We look for the biaxial strain in the (0001) plane that brings the volume per atom of GaInSbAs (R3m) to 28.6 Å³. A deviation of 0.1 Å³ is allowed. The method is LDA, in VASP 6.6.1. The choice of setting is limited to -2, -1, 0, +1 and +2 %.

The calculation at +1 % comes first. It gives 28.2 Å³. So far the value is too low. Since stretching a crystal usually gives it more volume, we move to +2 %. The result is 28.6 Å³. This meets the target 28.6 Å³. No further runs are needed.